Among 12 crystals of two elements, we look for a density of 4.793 g/cm³, within 0.100 g/cm³, by computing one candidate at a time with PBE in VASP 6.6.1.

All candidates come with a known mean atomic mass, given in the following table.

| candidate | mean atomic mass (u) |
|---|---|
| Li3H2 (Cm) | 5 |
| PdTe5 (P-43m) | 124 |
| YHg (CsCl type) | 145 |
| Ti2In (P4/mmm) | 70 |
| Al2O3 (R32) | 20 |
| Ti36H (C2/m) | 47 |
| CdSe4 (I4/m) | 86 |
| SiC (Aea2) | 20 |
| AlAs3 (P6_322) | 63 |
| Si2B3 (C2/m) | 18 |
| Sr3Cl2 (R-3c) | 67 |
| Sc4Br (P6/mmm) | 52 |

Among crystals of two elements, earlier results indicate that the mean atomic mass and the density mostly rise together, with a higher mean atomic mass pointing to a higher density. This guides the search. We start with SiC and obtain a density of 3.155 g/cm³. The value falls short of the target. We therefore choose Sc4Br, whose mean atomic mass is higher at 52 u, and obtain 2.461 g/cm³. Contrary to the rule of thumb, Sc4Br takes the value further from the target. The mean atomic mass evidently does not decide the outcome alone, and the search goes on. Since the result is too low, the next candidate has a higher mean atomic mass. PdTe5 (124 u) gives 5.052 g/cm³. To bring the value down, we move to CdSe4, which has a lower mean atomic mass (86 u). Its result is 4.722 g/cm³. The value matches the target of 4.793 g/cm³ within the tolerance, so this crystal ends the search after four runs.